Among 10 crystals that contain silver, the aim was a density of 9.8 g/cm³ to within 0.2 g/cm³. Each candidate was calculated in turn with LDA in SIESTA.

For guidance, the mean atomic mass was already available for every candidate, as listed.

| candidate | structure | mean atomic mass (u) |
|---|---|---|
| NiAg2Sn | Heusler | 98.29 |
| NaNbAg2Te4 | I-42m | 105.25 |
| LiTaNbAgO6 | R3 | 48.47 |
| In2AgAuS4 | I-4 | 82.84 |
| Li2Ag4Se3 | P-3m1 | 75.81 |
| Al3Ag | I4/mmm | 47.20 |
| AgPbB | P6_3/mmc | 108.63 |
| YAg3B | Pm-3m | 84.67 |
| Li2Ag4S3 | P-3m1 | 60.17 |
| LiAgS2 | Pnnm | 44.73 |

In earlier results for crystals that contain silver, the density was mostly higher when the mean atomic mass was higher. The candidates were chosen with this in mind.

The density of Li2Ag4Se3, the first candidate, was 7.0 g/cm³. Since the result was too low, we chose AgPbB, with a higher mean atomic mass of 108.63 u. It gave 9.8 g/cm³. This crystal was the one sought, which ended the search.